Using PET-OMat-S+D3(BJ) in UPET 0.3.1, we work through 9 crystals that contain bismuth, one at a time, in search of a maximum zone-centre phonon frequency without LO shift of 770 cm⁻¹ within 7 cm⁻¹.

Earlier calculations give the mean nearest-neighbour distance of each candidate, as the following table lists.

| candidate | mean nearest-neighbour distance (Å) |
|---|---|
| In4Bi2Te8Se (Cm) | 2.9317 |
| In3BiS6 (P2_1/m) | 2.5643 |
| Cs2BiPO4 (C2) | 2.1424 |
| CaMg2BiAs (P3m1) | 2.8037 |
| InBi2SbTe6 (Cm) | 3.0190 |
| Bi3Te2Se (P3m1) | 3.0322 |
| BiSb3S6 (R3m) | 2.7170 |
| Bi3Sb5 (R3m) | 2.9628 |
| BiSbTe2S (C2/m) | 2.9496 |

Earlier results for crystals that contain bismuth show that those with a larger mean nearest-neighbour distance mostly have a lower maximum zone-centre phonon frequency without LO shift. This guides the choice of candidates.

We begin with BiSb3S6, which gives 292 cm⁻¹. We continue with Cs2BiPO4, whose mean nearest-neighbour distance is smaller at 2.1424 Å, because the last result is too low. This yields 771 cm⁻¹. The result matches the target within the tolerance, which identifies this crystal as the one sought.